### Searching crystals that contain indium for a wanted band gap

Here we have 11 crystals that contain indium, and we want the one whose band gap is 1.30 eV, give or take 0.10 eV. The band gap of each candidate gets calculated with r2SCAN in VASP 6.6.1, one after the other. For the structures, we used ones already relaxed with PBEsol, a separate method from the one used here.

The table gives the mean atomic mass for all the candidates, known beforehand.

| candidate | structure | mean atomic mass (u) |
|---|---|---|
| AlGa4InN6 | P3m1 | 42.06 |
| Al4In2As3P3 | P3m1 | 54.60 |
| In2Cd4AgIr | R3m | 122.42 |
| CaInAs | P6_3/mmc | 76.61 |
| In2Ni6CuAu3 | Pmm2 | 103.02 |
| LuGa2InO6 | P-3m1 | 52.52 |
| MgIn2O4 | spinel | 45.42 |
| AlGaInP3 | Imm2 | 50.74 |
| ZnAlIn | P4mm | 69.06 |
| InAgTeS | I2_12_12_1 | 95.59 |
| Ga2In2As3P | R3m | 78.10 |

Because earlier results for crystals that contain indium show a higher mean atomic mass mostly paired with a smaller band gap, the mean atomic mass guides which candidate to try.

The first candidate is ZnAlIn, and it gives 0.00 eV. This undershoots. The search turns to AlGa4InN6, whose mean atomic mass is lower at 42.06 u. The result is 1.44 eV. Taking a straight line through the last two results, the target lands at a mean atomic mass near 44.69 u, so we try MgIn2O4, at 45.42 u, and get 2.58 eV. So MgIn2O4 is a step the wrong way, which tells us there's more to this than the mean atomic mass. With the result above the target, the search moves to a higher mean atomic mass and takes Al4In2As3P3 (54.60 u), which gives 1.31 eV. So the search is over, since this crystal is the one being looked for.